Out of 12 crystals that contain selenium we seek one whose shear modulus is 51.93 GPa to within 1.00 GPa, computing the shear modulus for one candidate at a time with PBE+D3 in CP2K.

The following values of volume per atom come from earlier calculations on the candidates.

| candidate | volume per atom (Å³) |
|---|---|
| Mg3ZnSe2S2 (P4/mmm) | 19.03 |
| ZnCdSe2 (P3m1) | 25.82 |
| GeSeS (P3m1) | 21.64 |
| GaAgSe2 (I-42d) | 24.93 |
| Zn2HgSe3 (Immm) | 20.62 |
| ZnSnSeC (I2_12_12_1) | 19.73 |
| CdSe (zinc blende) | 28.83 |
| In2TeSe (R3m) | 33.30 |
| LiIn2AgSe4 (I-4) | 26.87 |
| CaLi4Se2I2 (P4/mmm) | 26.04 |
| Cd4SeS3 (P-43m) | 26.20 |
| BaSeS (Cc) | 31.32 |

The choice of candidates is guided by a trend seen in earlier results for crystals that contain selenium: where the volume per atom is larger, the shear modulus is mostly lower. In2TeSe is calculated first, and its shear modulus is 12.82 GPa. The value is too low, so the search turns to a smaller volume per atom: Mg3ZnSe2S2, at 19.03 Å³, gives 51.36 GPa. With this the search is complete. This crystal meets the target of 51.93 GPa within the tolerance.